The electron affinity of 10 films with (11-20) faces is calculated one candidate at a time, with PBEsol+D3 in SIESTA 5.4.2, until one comes within 0.050 eV of 3.367 eV. These calculations used structures relaxed in advance with PBEsol.

The table below lists the band gap of each candidate as obtained in earlier calculations.

```
candidate          crystal structure                     film  band gap (eV)
Mg3P2(11-20)                   P-3m1                    6.2 Å           0.68
Al4GaP5(11-20)                   R3m                    3.9 Å           2.12
La2SO2(11-20)                  P-3m1                    6.0 Å           2.33
AlIn3P4(11-20)                  P3m1                    8.1 Å           1.78
Ga5As3P2(11-20)                  R3m                    3.9 Å           1.69
GaSb(11-20)                 wurtzite                    6.5 Å           0.51
Be3Si3SbP5(11-20)                  –  11 Å, Sb at the surface           0.21
MgZnTe2(11-20)                   R3m                    6.6 Å           2.05
GaAlN2(11-20)                   P3m1                    4.7 Å           1.64
GaIn3N4(11-20)                   R3m                    8.6 Å           0.50
```

In selecting candidates, use was made of the observation that films with (11-20) faces with a larger band gap mostly have a smaller electron affinity, according to earlier results.

The search begins with GaIn3N4(11-20), which gives 4.566 eV. To lower the result, a candidate with a larger band gap is selected: GaAlN2(11-20) (1.64 eV), giving 3.826 eV. This result is too high, so a crystal with a larger band gap is taken next: MgZnTe2(11-20), with 2.05 eV. It gives 3.341 eV. This crystal is therefore the one sought.